Which pressure brings the volume per atom of MgNi3O4 (Pm-3m) to 9.135 Å³, within 0.010 Å³? Rigid-ion Morse calculations in LAMMPS 22 Jul 2025 give the answer. We can run at 0, 1.5, 3 and 6 GPa only.

The search starts at 0 GPa, which gives 9.273 Å³. The value so far is too high. Since pressure lowers the volume per atom, the next run uses 1.5 GPa, which gives 9.200 Å³. The linear estimate from the last two runs is about 2.8 GPa, so the next run is at 3 GPa, the nearest setting: 9.131 Å³. This is within tolerance of the target, so the search ends.